Target mean nearest-neighbour distance for CuScO2 (R-3m): a search over biaxial strain in the (11-20) plane

Here the biaxial strain in the (11-20) plane is varied until the calculated mean nearest-neighbour distance of CuScO2 (R-3m) lies within 0.0040 Å of 1.9053 Å. All runs use PBEsol in SIESTA. Calculations are limited to a fixed set of settings, namely 0, +1.5, +3 and +4.5 %.

The search begins at 0 %, where the calculation gives 1.8979 Å.

The value obtained so far is too low. Because stretching a crystal usually moves its atoms apart, the search moves to +1.5 %, which gives 1.9158 Å.

No available setting meets the tolerance. The target of 1.9053 Å lies between the results of the neighbouring settings 0 % and +1.5 %, but both miss it by too much. Of the two, 0 % comes closest with 1.8979 Å, and linear interpolation places the target at roughly +0.6 %.